**Finding the share of Ga replaced by In at which AlGa4As4P (Imm2) reaches a given formation energy**

I looked for the share of Ga replaced by In at which the formation energy of AlGa4As4P (Imm2) comes to -0.2962 eV/atom, within 0.0050 eV/atom, using PET-OMat-S in UPET 0.3.1. Settings other than 0, 25, 50, 75 and 100 % cannot be run.

Run one, at 25 %: -0.3467 eV/atom. That is too low, and one run does not show which way to go, so the second run is at 75 %. It gives -0.2989 eV/atom. This meets the target of -0.2962 eV/atom within the tolerance, and the search stops after two runs.